Question: what biaxial strain in the (001) plane gives Si2CN4 (Aea2) a volume per atom of 13.853 Å³, within 0.030 Å³? The runs below use MACE-MPA-0 as implemented in MACE. The settings I can compute are limited to 0, +1.2, +2.4 and +3.6 %.

At 0 %, the result is 13.635 Å³. My current result is too low, and stretching a crystal usually gives it more volume. I therefore chose +1.2 % and obtained 13.853 Å³. That is within the tolerance, so the search ends here.